Calculations with PBEsol, run in FLEUR, can tell us at which strain along a shortest lattice vector under uniaxial stress the band gap of SnS2 (single layer) comes to 1.469 eV, within a tolerance of 0.010 eV. It helps to keep in mind that the calculations cover just 0, +1, +2 and +4 %, and nothing beyond these settings.

We begin at 0 %, which gives 1.533 eV. The first run already used a setting at one end of the available range, and its result came out too high. That leaves only settings on one side to try, so the next run uses +1 %. It gives 1.467 eV. This run, at +1 %, gives 1.467 eV and meets the target. In all, two runs were needed. Between the calculated points, the exact value of 1.469 eV would fall at roughly +0.97 %.